The aim is to find the pressure that brings the density of In2CdSiO6 (P4/mmm) to 6.894 g/cm³ with a tolerance of 0.030 g/cm³. Calculations are carried out at the MACE-MPA-0 level in MACE. The search is restricted to the discrete settings 0, 4, 8 and 16 GPa.

At 0 GPa, the first run returns 6.311 g/cm³. The result to date is too low. It is established that pressure raises the density, so the search continues with 4 GPa, for which a value of 6.498 g/cm³ is obtained. From a linear estimate through the last two points, the target should lie at roughly 12.5 GPa. At 16 GPa, the closest available setting, we obtain 6.896 g/cm³. As this matches 6.894 g/cm³ within the tolerance, the procedure is complete after three runs.